Finding the strain along [0001] under uniaxial stress that gives Co2Ni2PdPt (P3m1) a chosen density

The aim is to find the strain along [0001] under uniaxial stress at which the density of Co2Ni2PdPt (P3m1) reaches 12.07 g/cm³, within 0.01 g/cm³. Calculations with EAM in LAMMPS answer this. The search is restricted to -1.6, -0.8, 0, +0.8 and +1.6 %, since runs are possible at these settings alone.

The first run, at +0.8 %, gives 11.96 g/cm³. It is known that stretching a crystal usually lowers its density. With the current value too low, this fixes the side on which the next setting lies. The run at −0.8 % gave 12.04 g/cm³. A straight line through the last two runs reaches the target at about −1.40 %. The nearest available setting is −1.6 %, which gives 12.08 g/cm³. The result meets the target of 12.07 g/cm³ within the tolerance. No further run is needed, and the search ends after three runs.

The table that follows records each run in the sequence in which it was performed.

```
strain (%)  density (g/cm³)
0.8                   11.96
−0.8                  12.04
−1.6                  12.08
```